Selecting among crystals of two elements by maximum zone-centre phonon frequency without LO shift

This section looks for one among 11 crystals of two elements with a maximum zone-centre phonon frequency without LO shift of 99.83 cm⁻¹, within 7.00 cm⁻¹. Candidates are calculated one at a time with PET-MAD-S 1.6 in UPET.

Below, the volume per atom of each candidate is given. All values stem from earlier calculations.

| candidate | volume per atom (Å³) |
|---|---|
| TeSe2 (P4_32_12) | 31.1 |
| Ag2S (Pn-3m) | 26.6 |
| AlCu (CsCl type) | 12.9 |
| ZnAl (R-3m) | 15.2 |
| TiNi (P2_1/m) | 13.6 |
| Nb2Mo (P-3m1) | 17.3 |
| NiSb2 (Pnnm) | 21.2 |
| HgTe (zinc blende) | 35.6 |
| NbMo4 (Fmmm) | 16.2 |
| NbW5 (Cmmm) | 16.3 |
| Al2Mo3 (P4/mbm) | 15.2 |

Among crystals of two elements, the volume per atom and the maximum zone-centre phonon frequency without LO shift mostly move in opposite directions. So a larger volume per atom points to a lower maximum zone-centre phonon frequency without LO shift. This guides the next choice.

1. The first calculation is for Nb2Mo. Its maximum zone-centre phonon frequency without LO shift is 168.52 cm⁻¹.
2. The result is too high. The next candidate is Ag2S, with a larger volume per atom of 26.6 Å³. It gives 351.41 cm⁻¹.
3. The result for Ag2S moved away from the target. This goes against the rule of thumb. So the volume per atom is not all that counts. The search goes on. Because the last result is too high, HgTe was taken next, as its volume per atom of 35.6 Å³ is larger, and the calculation gives 97.46 cm⁻¹.

This crystal fits. Three runs were made in all.